Looking for the share of V replaced by Sn that gives VO2 (rutile) a density of 6.6 g/cm³ (within 0.1 g/cm³). Using CHGNet 0.3.0 in the chgnet package. The available settings are 25, 50, 75 and 100 %. Nothing in between can be run.

First calculation at 25 % gives 5.1 g/cm³.

The first run used the setting at one end of the range. Its value was too low. Only settings on one side are left, so 50 % is next. It gives 5.6 g/cm³.

A line through the last two points hits the target near 100 %. Closest option is 100 %. Got 6.6 g/cm³.

The result is within the tolerance. The search is finished after three runs.